# Adjusting biaxial strain in its plane to reach a chosen ionisation energy in GeS (single layer)

Target: an ionisation energy of 5.016 eV for GeS (single layer), within 0.020 eV. To get there, the biaxial strain in its plane is changed and each run is calculated in Quantum ESPRESSO with PBE. The available settings are -2.4, -1.2, 0, +1.2 and +2.4 %, and no others can be run.

Run 1, at 0 %, yields 5.125 eV. Since the value is too high and the trend is unknown, a test run follows at -1.2 %: 5.010 eV. This meets the target of 5.016 eV. Search ends. By interpolation, the 5.016 eV mark falls near -1.14 %.